The question is which of 9 crystals that contain phosphorus has a mean nearest-neighbour distance of 1.539 Å, within 0.030 Å. I calculate the mean nearest-neighbour distance with MACE-MPA-0+D3(BJ) in MACE 0.3.16, one candidate at a time.

The mean atomic mass is known for all candidates, as listed below.

| candidate | structure | mean atomic mass (u) |
|---|---|---|
| Al3Ga2InAs5P | Cm | 61.73 |
| AlP | zinc blende | 28.98 |
| Al2Ga2AsP3 | Pm | 45.16 |
| Bi4PClO4 | C2/m | 96.63 |
| InAgP2O6 | C2 | 38.06 |
| AlB5P2N4 | Amm2 | 16.58 |
| AlGa2As2P | Imm2 | 57.87 |
| BaP2H4O4 | Ccce | 24.30 |
| LaIn2PO6 | P-3m1 | 49.55 |

Earlier results for crystals that contain phosphorus show that those with a higher mean atomic mass mostly have a larger mean nearest-neighbour distance, and I use that to guide the choice.

Al3Ga2InAs5P goes first, at 2.428 Å.

Too high, so I move to a lower mean atomic mass. BaP2H4O4 has 24.30 u and comes out at 1.583 Å.

A straight line through the last two results puts the target at a mean atomic mass of about 22.35 u. Of the crystals left, AlB5P2N4 comes nearest (16.58 u), and it gives 1.542 Å.

It falls within the tolerance, so this crystal is the one, found after three runs.